Which of 14 films that contain aluminium has an electron affinity of 4.01 eV, within 0.10 eV? This is answered by calculating the electron affinity of one candidate at a time, with HSE06 in VASP 6.6.1. Structural relaxation was done beforehand with r2SCAN, and the values here were calculated on those structures.

The following table collects the band gap of the candidates, as found in earlier calculations.

| candidate | crystal structure | film | band gap (eV) |
|---|---|---|---|
| AlGa3InP5(11-20) | R3m | 5.9 Å | 1.2 |
| Al7As5P2(110) | – | 14 Å, P at the surface | 1.5 |
| AlSb(110) | zinc blende | 13.1 Å | 1.3 |
| AlN(110) | zinc blende | 12.4 Å | 4.0 |
| AlIn2P2N(11-20) | P3m1 | 3.8 Å | 2.8 |
| YAl2GaN4(010) | C2/m | 6.1 Å | 2.1 |
| Al3Ga2As5(11-20) | R3m | 8.0 Å | 1.8 |
| ScAlN2(11-20) | R3m | 11.5 Å | 2.9 |
| AlTlAsP(11-20) | P3m1 | 10.3 Å | 1.2 |
| Al2SbAs(11-20) | P3m1 | 12.5 Å | 1.6 |
| ScAl2GaO6(10-10) | P-3m1 | 8.2 Å | 4.1 |
| NbAlO4(010) | Pbcn | 5.6 Å | 5.5 |
| ScAl3N4(11-20) | P3m1 | 6.4 Å | 3.7 |
| Al5As3P2(11-20) | R3m | 5.9 Å | 1.0 |

Among films that contain aluminium, earlier results suggest that the electron affinity mostly falls as the band gap rises. The search uses this to choose the next candidate.

For the first candidate, Al5As3P2(11-20), the calculation gives 4.87 eV. That is above the target. The next candidate therefore has a larger band gap: YAl2GaN4(010), at 2.1 eV, which gives 2.31 eV. A linear estimate from the last two results places the target near a band gap of 1.4 eV. The closest remaining candidate is AlSb(110), at 1.3 eV. It gives 3.96 eV. With this result the search is complete. It took three runs in total.